### Screening crystals that contain tellurium by effective electron mass

Goal: find which of 12 crystals that contain tellurium has an effective electron mass of 0.709 mₑ, within 0.030 mₑ. We calculate the effective electron mass one candidate at a time with rVV10 in the unnamed code. The table below gives the minimum direct gap of each candidate, taken from earlier calculations.

\begin{tabular}{lrr}
\hline
candidate & structure & minimum direct gap (eV) \\
\hline
Ge4PbTe4S & R3m & 0.869 \\
Y2Bi2Te3S3 & Pm & 0.577 \\
TeH4CN2 & Pnma & 2.428 \\
Mo4Te3Se4S & Pm & 0.786 \\
TeH4CN2 & P2\_12\_12 & 1.771 \\
SiBiTe3 & R-3 & 0.447 \\
Sc4GeTe7 & P-3m1 & 1.036 \\
WMo3Te4Se4 & Imm2 & 0.929 \\
Sc2Ge2Te5 & P-3m1 & 0.850 \\
Ge7SnTe8 & Cm & 0.542 \\
ScInTe3 & Cmc2\_1 & 0.405 \\
Sc3BiTe2Se4 & Cm & 0.877 \\
\hline
\end{tabular}

For crystals that contain tellurium, past results show minimum direct gap and effective electron mass mostly rising together: a larger minimum direct gap, a larger effective electron mass. That steers the search.

The first run is SiBiTe3, giving 0.101 mₑ. That falls short. Trying a larger minimum direct gap with TeH4CN2 (P2_12_12) (1.771 eV) gives 1.206 mₑ. Drawing a straight line through the two latest points suggests a minimum direct gap near 1.175 eV. So next is Sc4GeTe7 (1.036 eV): 0.689 mₑ. This is the crystal we were looking for, found after three runs.